Locating the pressure at which AlGaIn2O6 (R3) attains a target band gap

The aim is to find the pressure at which the band gap of AlGaIn2O6 (R3) reaches 2.20 eV, within 0.02 eV. This is determined by a series of PBEsol calculations in ABINIT. Calculations are available only at the following settings: 0, 3, 6, 9 and 12 GPa.

Starting at 0 GPa, one obtains 2.10 eV. The first run lay at the limit of the available settings, and its value is too low. Of the settings left, 6 GPa is taken next. The result is 2.28 eV. According to a linear estimate based on the last two runs, the target should be met at about 3.3 GPa. At 3 GPa, the nearest setting that can be used, the result is 2.20 eV. The result lies within the tolerance, so the search is concluded.